## Finding a crystal with a chosen mean nearest-neighbour distance among crystals that contain selenium

We want a crystal with a mean nearest-neighbour distance of 2.63 Å, give or take 0.01 Å, from a set of 13 crystals that contain selenium. Each candidate gets its own SevenNet-0+D3(BJ) calculation in SevenNet.

Already known for all candidates is the mean atomic mass, listed below.

| candidate | structure | mean atomic mass (u) |
|---|---|---|
| GaInTeSe | P3m1 | 97.78 |
| Zn4SeS3 | P-43m | 54.58 |
| In2Sb2Te3Se3 | Cm | 109.29 |
| Al2SeS | P-6m2 | 41.25 |
| HfTiSe4 | P2_1 | 90.37 |
| Zn3CdSe2S2 | Cmm2 | 66.33 |
| Ga4TeSe2S | P3m1 | 74.56 |
| Zn2Cd2SeS3 | R3m | 66.34 |
| Cd5SeS4 | Imm2 | 76.93 |
| Ga2Tl2TeSe3 | P3m1 | 114.09 |
| MoSeS | R3m | 68.99 |
| GaIn3Te2Se2 | P3m1 | 103.42 |
| ZnBe2Cd3Se6 | P1 | 74.54 |

Earlier results for crystals that contain selenium show that those with a higher mean atomic mass mostly have a larger mean nearest-neighbour distance. We use this to choose the next candidate.

1. The first candidate is GaIn3Te2Se2. Its mean nearest-neighbour distance comes out at 2.68 Å.
2. That is above the target. A crystal with a lower mean atomic mass should help, so GaInTeSe (97.78 u) is next, giving 2.63 Å.

Found it after two runs. The search ends.